The task: find one of 11 crystals of three elements whose band gap is 5.041 eV, within 0.200 eV. We calculate candidates one by one with HSE06 in VASP. All structures are first relaxed with PBEsol. Only then do we compute the values. The mean atomic mass needs no new calculation. The table shows it for each candidate.

| candidate | mean atomic mass (u) |
|---|---|
| NaInO2 (R-3m) | 42.45 |
| Mg2SeS (P-4m2) | 39.91 |
| SrZrO3 (Cmcm) | 45.37 |
| TaCuO3 (Cmcm) | 58.50 |
| ScBSb2 (P3m1) | 74.82 |
| AlB3N4 (P-43m) | 14.43 |
| BeSiP2 (R3m) | 24.76 |
| Ta3VO10 (Amm2) | 53.84 |
| Na4ClF3 (Pm-3m) | 23.05 |
| PbTiO3 (Amm2) | 60.61 |
| CsMnF3 (cubic perovskite) | 48.97 |

The choice follows a trend from earlier results for crystals of three elements: a higher mean atomic mass mostly comes with a smaller band gap.

First we calculate PbTiO3. We get 3.036 eV. The result lies below the target. The next candidate needs a lower mean atomic mass. We take SrZrO3 (45.37 u) and get 5.142 eV. This is the crystal we are looking for, so the search ends.